### Screening crystals that contain cobalt for a target density

Goal: among 9 crystals that contain cobalt, find one with a density of 8.837 g/cm³ within 0.030 g/cm³. The density is computed with MEAM in LAMMPS for one candidate after another.

I start from the mean atomic mass, which is available for all candidates:

```
candidate,structure,mean atomic mass (u)
Co2Cu3,R-3m,61.70
MnFeCo3Ni3,R-3m,57.96
Co5Cu,P-6m2,59.70
FeCo3,Cu3Au type,58.16
Al2CoNi,P4/mmm,42.90
Mn3Co2Ni,P4/mmm,56.90
Mn2Co3Ni3,P-4m2,57.84
Co7Pd3,P3m1,73.18
CoNi4,C2/m,58.74
```

For crystals that contain cobalt, earlier results link a higher mean atomic mass to a higher density in most cases. That guided which candidate I took.

1. The first calculation, for MnFeCo3Ni3, gives a density of 8.559 g/cm³.
2. That is too low, so the next candidate should have a higher mean atomic mass. I chose Co5Cu, whose mean atomic mass is 59.70 u. It gives 8.834 g/cm³.

The result meets the target value 8.837 g/cm³, so this is the crystal I was looking for.